Which biaxial strain in the (010) plane gives SiGeSn2O8 (Cmmm) a band gap of 1.774 eV, to within 0.020 eV? This is determined by calculations with WC in FLEUR MaX-R8.1. The crystal structures had been relaxed beforehand with PBEsol. Only the settings -1.5, -1, -0.5 and 0 % are available for runs.

The first run, at 0 %, gives 1.393 eV. Too low at the extreme setting, so the next run moves inward. At −0.5 % the result is 1.522 eV. The last two results, joined by a straight line, reach the target at about −1.48 %. At −1.5 %, the nearest available setting, the result is 1.783 eV. That meets the target of 1.774 eV. Search complete.

All runs described above are listed below in the order in which they were made.

| strain (%) | band gap (eV) |
|---|---|
| 0 | 1.393 |
| −0.5 | 1.522 |
| −1.5 | 1.783 |